The task is to find which of 14 crystals of four elements has a Debye temperature of 468.92 K, within 10.00 K. The Debye temperature is calculated for one candidate at a time, with PET-MAD-S 1.6 in UPET 0.3.1.

Each candidate already has a calculated mean nearest-neighbour distance. The values are as follows.

```
candidate            mean nearest-neighbour distance (Å)
WMoSi2Ge2 (P4mm)                                   2.613
SrCa3Hg2Sn2 (P-4m2)                                3.342
Na2SrCdSb2 (Pmc2_1)                                3.092
Zr2Ge2PCl (P4mm)                                   2.702
Zr4Hf3C2N5 (I4mm)                                  2.277
TiRuWC (P-6m2)                                     2.257
InAuPtSn (P3m1)                                    2.745
ZnGaCuSb2 (Pmmm)                                   2.680
CdCu2SiSe4 (I-4)                                   2.381
Zr2TaSiC4 (P3m1)                                   2.040
Ta2Nb2As3P (P1)                                    2.575
TlCuSeS (P-4)                                      2.403
Al8GaInP10 (Cm)                                    2.374
Al3In3Sb5As (P3m1)                                 2.689
```

Earlier results cover crystals of four elements. In them, a lower Debye temperature usually accompanies a larger mean nearest-neighbour distance. That trend guides which candidate comes next.

The first candidate is TlCuSeS. Its Debye temperature comes out at 206.24 K. Too low. The next pick is Zr2TaSiC4, whose mean nearest-neighbour distance is smaller, at 2.040 Å. The result is 468.04 K. This is the crystal sought. The search is complete.